The aim is to find the strain along [0001] under uniaxial stress at which SiC (R3m) attains a volume per atom of 10.28 Å³ (tolerance 0.01 Å³). Calculations with PET-OMat-S in UPET are used to answer this. Only the settings -3.6, -2.4, -1.2 and 0 % are accessible to the calculations.

A first calculation is made at 0 %, with the result 10.48 Å³. At this stage the result is too high. It is known that stretching a crystal usually gives it more volume. The search therefore moves to -1.2 %, where the value is 10.38 Å³. A straight line through the last two runs reaches the target at about -2.4 %. The nearest available setting, -2.4 %, gives 10.28 Å³. The search is complete after three runs: -2.4 % gives 10.28 Å³, meeting the target.

The table below lists all runs described above, in the order in which they were carried out.

```
strain (%)	volume per atom (Å³)
0	10.48
-1.2	10.38
-2.4	10.28
```